### The band gap across crystals that contain cadmium: a search for a set value

Which of 15 crystals that contain cadmium has a band gap of 1.086 eV, within 0.050 eV, is determined by calculating the band gap of one candidate at a time with WC in FLEUR MaX-R8.1. The calculations used structures previously relaxed with r2SCAN.

The following table lists the mean atomic mass, already known, for each candidate.

```json
[
  {"candidate": "CdO (wurtzite)", "mean atomic mass (u)": 64.20},
  {"candidate": "MgCdO2 (P3m1)", "mean atomic mass (u)": 42.18},
  {"candidate": "Mg2Cd2Te3Se (Cm)", "mean atomic mass (u)": 91.90},
  {"candidate": "CdAu3 (Fm-3m)", "mean atomic mass (u)": 175.83},
  {"candidate": "CdPb3Se4 (C2/m)", "mean atomic mass (u)": 131.24},
  {"candidate": "CdAg2GeTe4 (I-42m)", "mean atomic mass (u)": 113.90},
  {"candidate": "Al5Cd3 (P2/m)", "mean atomic mass (u)": 59.02},
  {"candidate": "CdAg2SnTe4 (I-42m)", "mean atomic mass (u)": 119.66},
  {"candidate": "MgCdSe2 (P-4m2)", "mean atomic mass (u)": 73.66},
  {"candidate": "CdSn2Pb3S6 (Cmmm)", "mean atomic mass (u)": 96.98},
  {"candidate": "CdPbS2 (P3m1)", "mean atomic mass (u)": 95.93},
  {"candidate": "La3CdHg2 (P-3m1)", "mean atomic mass (u)": 155.05},
  {"candidate": "Al2CdS2O2 (Imma)", "mean atomic mass (u)": 37.50},
  {"candidate": "Zn2Cd2Te2SeS (Pmm2)", "mean atomic mass (u)": 90.23},
  {"candidate": "Mg5CdO6 (P4/mmm)", "mean atomic mass (u)": 27.49}
]
```

Among crystals that contain cadmium, a higher mean atomic mass has in earlier results mostly gone with a smaller band gap, and the choice is made accordingly.

1. Starting with CdO, the calculated band gap is 0.000 eV.
2. Since the value falls short of the target, the search moves to a lower mean atomic mass and takes Mg5CdO6 (27.49 u). Its result is 1.416 eV.
3. The last two results, taken on a straight line, reach the target at a mean atomic mass of approximately 36.05 u. The candidate closest to this value is Al2CdS2O2 (37.50 u), for which the result is 1.066 eV.

This lies within the tolerance, which identifies this crystal as the one sought.